We seek the biaxial strain in the (100) plane at which GaAlN2 (Pmn2_1) has a strain normal to the plane of 0.9 % (tolerance 0.2 %). The strain normal to the plane is calculated with PBEsol, using Quantum ESPRESSO. The available settings are -3, -1.5, +1.5 and +3 %. Runs cannot be performed anywhere else.

The first run, at +1.5 %, gives -0.9 %.

The current result is too low. Given that a crystal that is stretched in a plane usually gets thinner across it, -1.5 % is the sensible next choice, and it yields 1.0 %.

That lies within the tolerance, and the search is complete after two runs.